**Search over strain along [110] under uniaxial stress for a chosen mean nearest-neighbour distance of TiAl3 (Cu3Au type)**

At which strain along [110] under uniaxial stress does the mean nearest-neighbour distance of TiAl3 (Cu3Au type) come to 2.74 Å, within 0.01 Å? This was determined from HSE06 calculations in VASP 6.6.1. Only a fixed set of settings can be used for the runs, namely -3, -2, -1 and 0 %.

Starting at -3 %, the result is 2.71 Å. The value so far is too low. Since stretching a crystal usually moves its atoms apart, the next run uses -1 %, which gives 2.77 Å. A linear estimate from the last two runs puts the target at about -2.0 %. The closest setting available, -2 %, was used and gives 2.74 Å. The target of 2.74 Å is thus met within tolerance, and the search stops here.

All runs described above are listed below in the order in which they were carried out.

| strain (%) | mean nearest-neighbour distance (Å) |
|---|---|
| -3 | 2.71 |
| -1 | 2.77 |
| -2 | 2.74 |